Calculations with r2SCAN in VASP were made for one candidate after another, to find among 9 crystals that contain iron one with a net spin moment per atom of 1.452 μB within 0.070 μB. Structural relaxation had been carried out earlier with a different method, PBEsol. The following table gives the density of states near the Fermi level of the candidates, as found in earlier calculations.

| candidate | structure | DOS within 0.2 eV of the Fermi level (states/eV per atom) |
|---|---|---|
| FeCo6Sb | P4/mmm | 0.767 |
| Fe3Si | Fm-3m | 0.682 |
| SrFeSiO2 | P4/mmm | 0.355 |
| FeCo2 | P-6m2 | 1.009 |
| GaFe3 | P6_3/mmc | 0.503 |
| Fe3Ni | P4/mmm | 0.613 |
| FePdTe2Se2 | P2/m | 0.393 |
| LaFe2BiO6 | P4/mmm | 0.354 |
| MnFeCo | P3m1 | 1.113 |

In earlier results for crystals that contain iron, those with a higher density of states near the Fermi level had mostly shown a larger net spin moment per atom. The candidates were selected on this basis.

The first candidate was MnFeCo, with a net spin moment per atom of 2.146 μB. Since the value was above the target, the search moved to a lower density of states near the Fermi level with FeCo6Sb, at 0.767 states/eV per atom, which gave 1.461 μB. This was the crystal that had been looked for, and the search ended.